# Control of the mean nearest-neighbour distance of Al2AsP (P-4m2) by the shear strain between [001] and [110]

For Al2AsP (P-4m2), the shear strain between [001] and [110] is sought at which the mean nearest-neighbour distance comes to 2.3996 Å within 0.0007 Å. The runs use PBE+D3 in GPAW 26.7.0. Calculations are available only at the following settings: 0, +1.5, +3 and +4.5 %.

The search begins at +3 %, with a result of 2.4042 Å.

This is too high, and one run does not show which way to go. A second run at +4.5 % gives 2.3998 Å.

The result meets the target of 2.3996 Å within the tolerance, so no further run is needed. The search took two runs.